## Finding the biaxial strain in the (001) plane at which Al3InN4 (Pm) reaches a wanted minimum direct gap

I want the biaxial strain in the (001) plane at which Al3InN4 (Pm) has a minimum direct gap of 3.17 eV, to within 0.02 eV. To find it, I run HSE06@PBE calculations in GPAW. The structures used here had already been relaxed with PBE. I can only carry out calculations at 0, +1.5, +3 and +4.5 % and at no other setting.

At +3 % I obtain 3.00 eV. The result falls short of the target. I do not yet know the direction, so I try +4.5 % next, giving 2.88 eV. The straight line through the last two runs crosses the target at about +0.9 %. I therefore calculate at +1.5 %, the nearest setting, which yields 3.10 eV. A straight line through the last two runs reaches the target at about +0.5 %. The nearest available setting is 0 %, which gives 3.18 eV. This satisfies the tolerance, so no further run is needed.